Which of 12 crystals that contain tin had a band gap of 3.778 eV, within 0.100 eV? The band gap was calculated for one candidate at a time with LDA in ABINIT. All crystal structures had been relaxed beforehand using PBEsol.

Each candidate's mean atomic mass was already available and is listed below.

```
candidate	structure	mean atomic mass (u)
CsRbSnCl6	F-43m	61.09
ZnSnO3	R32	46.42
Si2Sn	P6/mmm	58.29
SiGeSn2	P3m1	84.53
HfTiSn2O6	P4/mmm	55.98
TiSnPb2O6	P4mm	67.70
Sr2TiSnO6	I4/m	43.78
Mg2HfSnO6	R3	44.18
Sn3N4	I-43d	58.88
SnC	P6_3mc	65.36
HfSnO4	R-3m	60.20
BaSnB2O6	R-3	37.37
```

Among crystals that contain tin, a higher mean atomic mass had mostly gone together with a smaller band gap in earlier results. The search made use of this. The search began with SnC, which gave 0.935 eV. That was too low, so the next candidate had a lower mean atomic mass: BaSnB2O6, with 37.37 u. It gave 3.766 eV. This crystal met the target, and the search ended there.